For ThLaRu6B4 (P6/mmm), the aim is to find the biaxial strain in the (10-10) plane at which the volume per atom becomes 12.826 Å³, within 0.020 Å³. This was done with PBEsol, using the unnamed code. I should say that runs are possible at -3, -2, -1 and 0 % and at nothing in between.

I started at 0 %, which gave 13.260 Å³. Up to now the value is too high. It is known that stretching a crystal usually gives it more volume. Following that, the search moves on to −2 %, where the result is 12.964 Å³. Drawing a straight line through the last two results puts the target at roughly −2.9 %. The closest setting I could use was −3 %, and it gave 12.825 Å³. That meets the target within the tolerance, so there was no need to go further. In all, the search used three runs.